# A wanted ionisation energy among films that contain magnesium

Task: among 10 films that contain magnesium, find one with an ionisation energy of 10.045 eV, within 0.200 eV. I compute one candidate at a time, using PBE0@PBE in GPAW 26.7.0. The structures were relaxed beforehand with PBE.

Known band gaps of the candidates, from earlier calculations:

```
candidate          crystal structure                   film  band gap (eV)
CsMgICl2(11-20)                    –  7 Å, I at the surface           5.15
MgZn3Se2S2(11-20)               P3m1                 10.0 Å           3.88
SrMgF4(010)                   Cmc2_1                  7.4 Å           9.21
MgSiN2(100)                   Pna2_1                 10.6 Å           4.16
MgZnF4(100)                     Cmmm                  6.7 Å           7.46
BaMg2P2(11-20)                 P-3m1                  8.8 Å           2.85
MgF2(001)                     rutile                  7.7 Å           8.85
MgCdTe2(11-20)                   R3m                 13.9 Å           3.03
MgZnCdTe3(11-20)                P3m1                  6.8 Å           3.25
MgSiO3(10-11)                    R-3                  8.0 Å           5.58
```

Earlier results for films that contain magnesium show that those with a larger band gap mostly have a higher ionisation energy. I use this to choose candidates.

Starting with SrMgF4(010): 10.291 eV. The result is above the target, so the next pick has a smaller band gap. That is MgF2(001), with 8.85 eV, and it gives 10.083 eV. That matches 10.045 eV, so the search ends here.